There are 10 crystals that contain hafnium to choose from. The target is a density of 6.3 g/cm³, with a tolerance of 0.2 g/cm³. The candidates are calculated one after another with CHGNet 0.3.0 in the chgnet package.

The table below shows the known mean atomic mass of each candidate.

```
candidate    structure  mean atomic mass (u)
HfO2            Pca2_1                 70.16
Ca3Hf3Cd2C2      P-4m2                 90.45
ZrHfTiMoO8          P2                 45.13
Sc2Hf2InN5        R-3m                 63.17
Hf2TiNbO8           Cm                 52.15
Sr2ZrHfO6         I4/m                 54.09
Zr3HfS8           R-3m                 59.05
HfSnO4          P4/mmm                 60.20
Hf2Ti3N5          Immm                 57.06
ZrHfTi2S8           Pm                 51.83
```

Among crystals that contain hafnium, a higher mean atomic mass mostly goes with a higher density. This is known from earlier results. It helps us choose the next candidate.

First, ZrHfTiMoO8 is calculated. The result is 5.5 g/cm³. Since the value is too low, the search moves to a higher mean atomic mass. The next candidate is ZrHfTi2S8, with 51.83 u. It gives 4.5 g/cm³. The rule of thumb did not work for ZrHfTi2S8. Its result moved away from the target. Clearly, the mean atomic mass is not the only factor. The search goes on. Since the value is too low, the search moves to a higher mean atomic mass. The next candidate is Sc2Hf2InN5, with 63.17 u. It gives 7.8 g/cm³. The last two results define a straight line. On this line, the target lies at a mean atomic mass of about 58.02 u. The next candidate is Hf2Ti3N5, with 57.06 u. It gives 9.0 g/cm³. With Hf2Ti3N5, the search moved in the wrong direction. This goes against the rule of thumb. Other things besides the mean atomic mass must matter. The next step follows. Since the value is too high, the search moves to a lower mean atomic mass. The next candidate is Hf2TiNbO8, with 52.15 u. It gives 6.2 g/cm³. The target of 6.3 g/cm³ is met within the tolerance. The search over crystals took five runs.